Question: at which biaxial strain in the (0001) plane does the maximum zone-centre phonon frequency without LO shift of Ca2AsCl (P3m1) reach 253.4 cm⁻¹, within 0.5 cm⁻¹? Calculations with PBEsol in Quantum ESPRESSO are used to find out. Runs can be done only at -1.5, 0, +1.5 and +3 %.

Starting at 0 %, the calculation gives 250.4 cm⁻¹. Since the value is too low and the trend is unknown, a test run follows at -1.5 %: 253.6 cm⁻¹. Target reached, and the search ends after two runs.